**Finding, among crystals of space group I-42m, a crystal that meets a required bulk modulus**

The task is to find one of 11 crystals of space group I-42m whose bulk modulus is 65.27 GPa, within 0.90 GPa. The bulk modulus is obtained from calculations with r2SCAN in GPAW, made for a single candidate at a time.

As a starting point, the following table lists the mean nearest-neighbour distance for each candidate, as known from earlier calculations.

```
candidate   mean nearest-neighbour distance (Å)
NaMg2AlSe4                                 2.49
InCd2AgSe4                                 2.62
AlCd2CuTe4                                 2.67
Mg2AlCuSe4                                 2.45
GaAgHg2Se4                                 2.52
LiAlCd2Te4                                 2.70
AlCd2AuTe4                                 2.70
AlCd2AgS4                                  2.37
Ga2CdPbAs4                                 2.53
InCd2CuS4                                  2.40
In2CdSnAs4                                 2.63
```

Earlier results for crystals of space group I-42m show that those with a larger mean nearest-neighbour distance mostly have a lower bulk modulus. This guides the choice among the candidates.

For the first candidate, AlCd2CuTe4, the bulk modulus is found to be 47.44 GPa. As the last result is too low, we move to Mg2AlCuSe4, whose mean nearest-neighbour distance is smaller at 2.45 Å, and obtain 58.64 GPa. This is too low, so a crystal with a smaller mean nearest-neighbour distance comes next: AlCd2AgS4, whose mean nearest-neighbour distance is 2.37 Å. It gives 64.92 GPa. This is the crystal that was sought, and the search ends here.